At which strain along [0001] under uniaxial stress does the Fermi velocity of ZrMoN2 (P-6m2) reach 2.548 ×10⁵ m/s, to within 0.020 ×10⁵ m/s? We answer this with LDA calculations in CP2K 2026.2. The set of possible settings is limited to -1.2, 0, +1.2 and +2.4 %.

Our first run is at 0 %. It yields 2.655 ×10⁵ m/s.

We are above the target and cannot yet tell which way to move, so we run at +1.2 %. The result is 2.553 ×10⁵ m/s. That is within the tolerance, which ends the search after two runs.